The aim is to find the biaxial strain in the (001) plane at which YScGa2O6 (P2_1/c) has a mean nearest-neighbour distance of 1.8891 Å, within 0.0010 Å. The mean nearest-neighbour distance is calculated with PBEsol in Quantum ESPRESSO. For this search, runs are limited to -3, -2, -1 and 0 %.

The search starts at 0 %, which gives 1.9117 Å. −2 % is chosen next because the value so far is too high and stretching a crystal usually moves its atoms apart. It gives 1.8959 Å. By a linear estimate through the last two points, the target lies at about −2.9 %. The next run uses −3 % and yields 1.8889 Å. This meets the target of 1.8891 Å within the tolerance, and the search is complete after three runs.